For Ge2SeS (Pmn2_1), we search for the pressure that brings the band gap to 1.52 eV, accepting any result within 0.03 eV. All runs use GLLB-SC in GPAW 26.7.0. The atomic positions and cell shapes had already been relaxed with rVV10, not with the method used for these calculations. Runs are available at 0, 1.5, 3 and 4.5 GPa and at no other settings.

At 0 GPa, the starting point, the calculation yields 1.79 eV.

With the first run at a limit of the range and its value too high, the remaining choices all lie on one side. The run at 1.5 GPa yields 1.53 eV.

That is within the tolerance, and the search stops here, after two runs in total.